Here we look for a crystal among 10 crystals that contain indium with a heat capacity at 300 K of 24.1 J/(K·mol of atoms), within 0.2 J/(K·mol of atoms), calculating the heat capacity at 300 K with PBEsol in VASP candidate by candidate.

For each candidate, the volume per atom is known from earlier calculations:

```
candidate              volume per atom (Å³)
MgInAg2 (Heusler)                    18.276
GaIn3As4 (P-4m2)                     26.829
In3P2N (P3m1)                        21.901
In3P2N (I-4m2)                       21.667
In4PN3 (P-43m)                       17.691
AlGa2InP4 (P-4m2)                    21.433
YIn (CsCl type)                      25.412
YScIn2N4 (R-3m)                      12.645
In4SbAs3 (P3m1)                      29.798
LiInSi (half-Heusler)                19.829
```

As a guide, earlier results show that crystals that contain indium with a larger volume per atom mostly have a higher heat capacity at 300 K. First up is LiInSi, with a result of 22.8 J/(K·mol of atoms). Since the result is below the target, a crystal with a larger volume per atom comes next. In3P2N (P3m1), at 21.901 Å³, gives 22.1 J/(K·mol of atoms). This does not follow the rule of thumb: In3P2N (P3m1) moves away from the target. Other factors besides the volume per atom play a part, so more candidates are tried. Since the result is below the target, a crystal with a larger volume per atom comes next. GaIn3As4, at 26.829 Å³, gives 23.8 J/(K·mol of atoms). To bring the value up, a crystal with a larger volume per atom is needed. In4SbAs3, with a volume per atom of 29.798 Å³, gives 24.0 J/(K·mol of atoms). That is close enough to 24.1 J/(K·mol of atoms), which makes this the crystal the search was after.